The question for this entry: at which pressure does the minimum direct gap of TiCoAs (half-Heusler) reach 2.114 eV, within 0.005 eV? We answer it with PBEsol calculations in VASP. The setup allows runs at 0, 2.5, 5 and 10 GPa and at nothing in between.

Starting point: 5 GPa, which gives 2.150 eV. Too high, but one point says nothing about the direction. A second run at 2.5 GPa gives 2.117 eV. This is close enough to the target of 2.114 eV, and the search stops after two runs.